This brief records a search among 15 crystals that contain lithium for a refractive index of 2.42 (tolerance 0.04). Each candidate is calculated in turn with VASP 6.6.1 at the PBEsol level.

Previous calculations give the following minimum direct gaps for the candidates.

```
candidate  structure  minimum direct gap (eV)
LiN3            R-3m                      4.1
KLiNb2O6          R3                      2.7
CaLiN           Pnma                      1.5
KLiCdTe2       I-4m2                      1.3
Li2CO3          C2/m                      4.6
Li8TiO6          R-3                      3.6
LiGaC       P6_3/mmc                      1.7
LiCl       CsCl type                      5.0
LiH        rock salt                      2.7
LiTlGeF6       F-43m                      4.7
Li4IN           R-3m                      1.9
Li2MgC2O6        R-3                      5.2
RbLiTa2O6      Fm-3m                      2.1
Li8PtO6          R-3                      2.2
LiBO2         P2_1/c                      5.5
```

Previous calculations on crystals that contain lithium show that a lower refractive index is mostly found together with a larger minimum direct gap. The next candidate is chosen with this in mind.

KLiNb2O6 is calculated first. Its refractive index is 2.30.

Since the value falls short of the target, the next candidate has a smaller minimum direct gap. This is Li8PtO6 (2.2 eV), which yields 2.00.

For Li8PtO6, the result departs from the target despite the trend, which indicates that factors other than minimum direct gap play a part. The search goes on. Being too low, the last result points to a smaller minimum direct gap. KLiCdTe2, with 1.3 eV, is calculated next and gives 2.52.

On a linear estimate from the last two results, a minimum direct gap of roughly 1.5 eV is required. The nearest remaining candidate is CaLiN, at 1.5 eV, which yields 2.43.

With this result inside the tolerance, the crystal is identified and the search stops.